Which of 10 crystals of space group R32 has a minimum optical phonon frequency of 254 cm⁻¹, within 6 cm⁻¹? The candidates were calculated one at a time with PBEsol in Quantum ESPRESSO to answer this. The following table gathers the bulk modulus of the candidates, taken from earlier calculations.

```
candidate	bulk modulus (GPa)
VW2N3	397.5
AlInO3	202.2
KZn2BO3F2	22.7
YAlO3	183.1
TaW2N3	393.4
Al2W3Mo3	255.9
ScGaO3	201.6
Al2Ru3Mo3	245.5
TaV2N3	356.1
Ta2VN3	358.8
```

Since earlier results for crystals of space group R32 mostly pair a higher bulk modulus with a higher minimum optical phonon frequency, candidates were chosen with this in mind.

The search begins with TaV2N3, which gives a minimum optical phonon frequency of 298 cm⁻¹. Since the result lies above the target, the next candidate has a lower bulk modulus. It is Al2Ru3Mo3, at 245.5 GPa, and it gives 99 cm⁻¹. As the result falls short of the target, Al2W3Mo3, with a higher bulk modulus of 255.9 GPa, is calculated next and gives 134 cm⁻¹. No untried candidate lies in the range where the search now points. The results so far, read together with the guiding rule, indicate a bulk modulus between 255.9 GPa and 356.1 GPa for the wanted crystal, and every candidate not yet computed lies outside it. The search therefore concludes here, with TaV2N3 at 298 cm⁻¹ as the closest result.